The aim is to identify which of 14 crystals of four elements has a minimum direct gap of 3.9 eV, within 0.2 eV. The minimum direct gap is calculated for one candidate at a time, using HSEsol in VASP. The geometries were taken from an earlier relaxation carried out with PBE.

The known values of mean atomic mass for the candidates are given below.

| candidate | mean atomic mass (u) |
|---|---|
| HfIn2GeO7 (Cm) | 53.9 |
| BaSrTi2O6 (Fm-3m) | 41.7 |
| LuYSi2O7 (C2) | 39.3 |
| Sr2VBiO6 (I4/m) | 53.1 |
| Al5SbAs3P (Imm2) | 51.2 |
| MgH4Cl2O2 (C2/m) | 14.6 |
| BaCaTi2O6 (P4mm) | 36.9 |
| TaNb2VO10 (Pm) | 41.3 |
| Ba2TiPbO6 (Fm-3m) | 62.6 |
| YScB2O6 (R-3) | 25.1 |
| AlInSbAs (Pmm2) | 84.6 |
| MgHgTeSe (Pmm2) | 107.9 |
| ZnPb2Te2S (P3m1) | 127.8 |
| ZrTiSn2O6 (Amm2) | 47.3 |

For crystals of four elements, previous results indicate that the minimum direct gap is mostly smaller where the mean atomic mass is higher. The next candidate is chosen on this basis. The first calculation is carried out for MgH4Cl2O2 and yields a minimum direct gap of 6.8 eV. Since the result exceeds the target, the next candidate should have a higher mean atomic mass. Ba2TiPbO6, at 62.6 u, is selected and yields 2.6 eV. Fitting a straight line to the last two points gives a mean atomic mass of roughly 47.7 u for the target. Among the candidates left, ZrTiSn2O6, with 47.3 u, is closest. Its result is 2.7 eV. Being below the target, this result points to a crystal with a lower mean atomic mass. YScB2O6, whose mean atomic mass is 25.1 u, gives 6.5 eV. As the result is too high, a candidate with a higher mean atomic mass is taken next. For BaSrTi2O6 (41.7 u), the calculation gives 3.1 eV. A straight line through the last two results places the target at a mean atomic mass of about 37.8 u. Of the remaining candidates, BaCaTi2O6 comes closest, at 36.9 u, and gives 3.9 eV. With this result the search is complete after six runs. The crystal matches 3.9 eV within the tolerance.